Calculations with PBEsol in GPAW are used to determine the pressure at which the density of CoPd (R-3m) equals 11.13 g/cm³, within 0.03 g/cm³. Only a limited set of settings is available for the calculations, namely 0, 3, 6, 9 and 12 GPa.

The search is begun at 0 GPa, where 10.72 g/cm³ is found.

It is known that pressure raises the density. With the current value too low, the setting is therefore moved to 6 GPa, and 11.00 g/cm³ is obtained.

From a linear estimate based on the last two results, the target should be reached near 8.8 GPa. The run is therefore made at 9 GPa, the closest setting available, and 11.13 g/cm³ is obtained.

The result agrees with the target within the tolerance, so the search is stopped after three runs.